Target: a formation energy of -2.549 eV/atom, within 0.100 eV/atom. Candidates: 14 crystals that contain vanadium. Method: PBE in VASP, one crystal per run.

We already have the mean atomic mass for all candidates, as listed here.

| candidate | structure | mean atomic mass (u) |
|---|---|---|
| VO2 | P3_121 | 27.6 |
| Tb3VPdC | P2_1 | 107.7 |
| TaVSe5 | Pmn2_1 | 89.5 |
| V2Co13Mo11 | R-3m | 74.0 |
| TiVO4 | Imm2 | 27.1 |
| VO2 | I4_1/amd | 27.6 |
| VMnN2 | R-3m | 33.5 |
| V3CrO8 | Immm | 27.7 |
| Nb3V2N5 | C2/m | 45.1 |
| TaNbV2O8 | C2/m | 42.0 |
| Ti3VSi2Ge2 | Pmmm | 49.5 |
| TiV3O8 | Cm | 27.4 |
| V4Al13Ge4 | F-43m | 40.2 |
| Li3VF6 | R-3 | 18.6 |

Earlier results for crystals that contain vanadium show that those with a higher mean atomic mass mostly have a higher formation energy. We use this to guide the choice of the next candidate.

The calculation for Ti3VSi2Ge2, our first candidate, returns -0.398 eV/atom. Since the value is too high, the next choice is Li3VF6, whose mean atomic mass of 18.6 u is lower. It yields -2.923 eV/atom. A straight line through the last two results suggests a mean atomic mass near 23.2 u. TiVO4, at 27.1 u, is the nearest remaining candidate and yields -2.682 eV/atom. According to a straight line through the two most recent results, the target corresponds to a mean atomic mass of about 31.8 u. The candidate closest to this value is VMnN2, with 33.5 u, and it produces -0.577 eV/atom. To bring the value down toward the target, we try a lower mean atomic mass. TiV3O8, at 27.4 u, gives -2.544 eV/atom. That meets the requirement, and this crystal is the one the search was after. The search took five runs.